The question addressed here is at which biaxial strain in the (001) plane the minimum optical phonon frequency of Al2NiRu (P4/mmm) comes to 154.8 cm⁻¹ within 0.9 cm⁻¹. Calculations with PET-OMat-S in UPET provide the answer. Calculations are available only at the settings 0, +1, +2 and +3 %.

A first calculation at +3 % yields 141.9 cm⁻¹.

The value from the first run, made at the end of the available range, is too low. The search accordingly moves to the settings that remain on one side, beginning with +2 %, which gives 148.7 cm⁻¹.

By a linear estimate through the last two points, the target lies at about +1.1 %. The next run therefore uses +1 % and gives 154.9 cm⁻¹.

This is within the tolerance, and the search ends after three runs.